# Finding the share of Rb replaced by Li that gives RbI (rock salt) a wanted shear modulus

Using PBEsol in Quantum ESPRESSO, the shear modulus of RbI (rock salt) is calculated at several values of the share of Rb replaced by Li until it comes to 14 GPa, within 1 GPa. The calculations are limited to 0, 25, 75 and 100 %, and no other settings are possible.

Starting at 75 %, the value comes out as 9 GPa. Too low. One run alone does not tell which way to move, so a second run follows at 0 %, giving 5 GPa.

The last step went the wrong way, so the next run is at 100 %, on the other side. It gives 15 GPa. Since this lies within the tolerance, the setting is accepted and the search ends. Between the runs, an interpolation puts the exact value of 14 GPa at about 95.8 %.

For reference, here are the runs described above, listed in the order they were done.

| share replaced (%) | shear modulus (GPa) |
|---|---|
| 75 | 9 |
| 0 | 5 |
| 100 | 15 |